**The band gap of crystals of space group P3m1 and the search for a target value**

Using HSE03 in VASP, we calculate the band gap of 9 crystals of space group P3m1 one by one until a value of 2.78 eV, within 0.09 eV, is found. These calculations start from structures relaxed with PBEsol, not with the method used for the properties themselves.

The mean atomic mass of each candidate is already known and is listed in the table below.

| candidate | mean atomic mass (u) |
|---|---|
| Pb6Te2Se3S | 147.28 |
| YAl2GaN4 | 33.58 |
| HgPb3Te3S | 154.63 |
| ZnPbSeS | 95.90 |
| MnCdTe2 | 105.64 |
| ScAlB2N4 | 18.70 |
| AlIn2P3 | 58.26 |
| Cu2AuCl3 | 71.74 |
| Si3Ge2Sn | 58.04 |

For crystals of space group P3m1, earlier results indicate that the band gap is mostly smaller where the mean atomic mass is higher. The choice of candidates follows this trend. Starting with ScAlB2N4, we obtain a band gap of 2.89 eV. Since the value is too high, we choose YAl2GaN4, which has a higher mean atomic mass of 33.58 u. The calculation yields 2.82 eV. This crystal therefore meets the target of 2.78 eV within the tolerance, and the search ends after two runs.